# Selecting one of the crystals of space group I-4 by its lattice parameter a

Which of 8 crystals of space group I-4 has a lattice parameter a of 6.255 Å, within 0.040 Å? We calculate the lattice parameter a with PBE+D4 in CP2K, one candidate at a time. The mean atomic mass is already known for each candidate. The table lists it.

<table>
<tr><th>candidate</th><th>mean atomic mass (u)</th></tr>
<tr><td>Al4As2PN</td><td>37.8</td></tr>
<tr><td>ZnIn2Se4</td><td>87.3</td></tr>
<tr><td>Li2CdSiSe4</td><td>58.8</td></tr>
<tr><td>Ga4As2PN</td><td>59.2</td></tr>
<tr><td>In2CdTe4</td><td>121.8</td></tr>
<tr><td>In4As2PN</td><td>81.8</td></tr>
<tr><td>Ga2CdTe4</td><td>108.9</td></tr>
<tr><td>Tl2CdTe4</td><td>147.4</td></tr>
</table>

We use a trend from earlier results. In crystals of space group I-4, the lattice parameter a is mostly larger when the mean atomic mass is higher.

The first candidate is Al4As2PN. Its lattice parameter a comes out at 5.302 Å. Below the target. Next candidate: In2CdTe4, with a higher mean atomic mass of 121.8 u. Result: 6.265 Å. That matches the target. The search stops here.